Task: among 10 crystals of space group P4/mmm that contain oxygen, find one with an elastic constant C11 of 305.42 GPa, within 9.00 GPa. Method: MACE-MPA-0. Program: MACE 0.3.16. One candidate per run.

Earlier calculations give the mean nearest-neighbour distance of each candidate. The table lists them.

| candidate | mean nearest-neighbour distance (Å) |
|---|---|
| TiCdSeO2 | 2.24 |
| Ca2TaAlO6 | 2.05 |
| YCd4SbS2O2 | 2.47 |
| In2CO | 2.31 |
| Ba2ZnHgO4 | 2.20 |
| La2AlGaO6 | 2.07 |
| Ca2CuBiO4 | 2.25 |
| SbBrO2 | 2.15 |
| CaCd2PbO4 | 2.32 |
| KLaV2O6 | 2.10 |

Earlier data on crystals of space group P4/mmm that contain oxygen: mean nearest-neighbour distance and elastic constant C11 mostly move in opposite directions. So a larger mean nearest-neighbour distance points to a lower elastic constant C11. This guides the selection. Start with Ba2ZnHgO4. The run gives 102.52 GPa. Below the target. Next candidate: Ca2TaAlO6, with a smaller mean nearest-neighbour distance of 2.05 Å. Result: 369.15 GPa. A linear estimate places the target near a mean nearest-neighbour distance of 2.09 Å. The next candidate is KLaV2O6 (2.10 Å), the closest of those remaining, with a result of 239.29 GPa. A straight line through the last two results puts the target at a mean nearest-neighbour distance of about 2.07 Å. Closest among those left is La2AlGaO6 (2.07 Å), which gives 323.18 GPa. Result: no match found. The target was 305.42 GPa. The search rule and the completed runs place the expected mean nearest-neighbour distance between 2.07 Å and 2.10 Å. None of the remaining candidates falls in that interval. Closest value: 323.18 GPa, for La2AlGaO6.